Finding the strain along [010] under uniaxial stress that gives V2Mn2O7 (C2/m) a chosen uniaxial stress

The aim here is a uniaxial stress of -1.81 GPa for V2Mn2O7 (C2/m), to within 0.20 GPa, by adjusting the strain along [010] under uniaxial stress. Each trial is a calculation with vdW-DF in SIESTA. It helps to keep in mind that the calculations cover just -2.4, -1.2, +1.2 and +2.4 %, and nothing beyond these settings.

A first calculation at +2.4 % yields 1.75 GPa. The value so far is too high. Since more stretching needs more tensile stress, the next setting to try is -1.2 %, on the side this points to. It gives -0.89 GPa.

Following a straight line through the latest two runs leads to roughly -2.5 %. At -2.4 %, the closest setting, the value is -1.77 GPa. This result is within the tolerance, which brings the search to an end.